**How we picked a crystal by its Debye temperature from crystals that contain vanadium**

The search ran over 13 crystals that contain vanadium, looking for a Debye temperature of 282 K within 10 K. Candidates were calculated one after another with MACE-MPA-0 in MACE 0.3.16. This was the mean atomic mass we already knew for each candidate:

| candidate | mean atomic mass (u) |
|---|---|
| VCoSi (half-Heusler) | 46 |
| Sc4VN5 (R-3m) | 30 |
| VPtSi (half-Heusler) | 91 |
| V2SiS2N2 (P-6m2) | 32 |
| Nb2VCN2 (I4mm) | 46 |
| Ta2VCN2 (Pm) | 75 |
| Hf2TiVN4 (P2/m) | 64 |
| VSi2B (R3m) | 29 |
| VIrSi2 (Pmc2_1) | 75 |
| V2Mo2Si5Ge3 (Amm2) | 54 |
| Ta2NbVC4 (P4/mmm) | 69 |
| HfV3Se8 (P1) | 80 |
| ZrHfVN3 (I4mm) | 60 |

We relied on a trend from earlier results for crystals that contain vanadium: a higher mean atomic mass mostly came with a lower Debye temperature.

First up was V2Mo2Si5Ge3. Its Debye temperature was 627 K. The value was too high. Next came VPtSi, a crystal with a higher mean atomic mass (91 u), and it gave 280 K. That result met the target, and we were done after two runs.